For Hf2NbO6 (P-3m1), we seek the biaxial strain in the (0001) plane that brings the strain normal to the plane to 1.73 %, allowing a deviation of 0.40 %. The values come from VASP 6.6.1 calculations with r2SCAN. Calculations are available at -3, -1.5, +1.5 and +3 % and at no other settings.

The first run, at -3 %, gives 3.99 %.

With the current result too high, the next step follows from the fact that a crystal that is stretched in a plane usually gets thinner across it. That step is -1.5 %, and its value is 1.96 %.

With this result inside the tolerance, the search stops here, having taken two runs.